For 14 crystals of two elements I look for a mean nearest-neighbour distance of 2.85 Å, allowing 0.02 Å. The mean nearest-neighbour distance is calculated in Quantum ESPRESSO with vdW-DF3-opt1, one candidate after another.

The mean atomic mass of each candidate is already known and is listed below.

| candidate | mean atomic mass (u) |
|---|---|
| SiS2 (rutile) | 30.7 |
| TaV2 (cubic Laves) | 94.3 |
| TaPd (R-3m) | 143.7 |
| TiTe2 (P6_3/mmc) | 101.0 |
| NiW (Pmma) | 121.3 |
| Al7Ag (Fm-3m) | 37.1 |
| ZnTe (wurtzite) | 96.5 |
| AlNi (P2_13) | 42.8 |
| AlAs (wurtzite) | 51.0 |
| AlN (rock salt) | 20.5 |
| V3Ge (Pm-3n) | 56.4 |
| Sb2Te3 (P-3m1) | 125.3 |
| MgSe (rock salt) | 51.6 |
| InPd5 (P-62m) | 107.8 |

The choice is guided by a trend seen earlier for crystals of two elements. Where the mean atomic mass is higher, the mean nearest-neighbour distance is mostly larger as well.

A first calculation, for AlAs, gives a mean nearest-neighbour distance of 2.46 Å.

To bring the value up I take InPd5, whose mean atomic mass of 107.8 u is higher. It yields 2.78 Å.

The linear estimate through the last two points is a mean atomic mass of 120.2 u. The nearest candidate still open is NiW, with 121.3 u. The result is 2.59 Å.

With NiW the value moved the wrong way, which shows that mean atomic mass is not the only factor. I carry on. To bring the value up I take TaPd, whose mean atomic mass of 143.7 u is higher. It yields 2.84 Å.

With this result the crystal matches the target, and I stop.